### Zn4Cu4AsP3 (P-43m): adjusting biaxial strain in the (001) plane to reach a given mean nearest-neighbour distance

We looked for the biaxial strain in the (001) plane that brings the mean nearest-neighbour distance of Zn4Cu4AsP3 (P-43m) to 2.475 Å (tolerance 0.001 Å), calculating with PBE in VASP. Only -3, -1.5, 0, +1.5 and +3 % can be used as settings for the runs.

At +1.5 % the result is 2.468 Å. Stretching a crystal usually moves its atoms apart, as is well established. With the value too low, the search moves to +3 % and obtains 2.475 Å. This is close enough to 2.475 Å, and the search ends after two runs.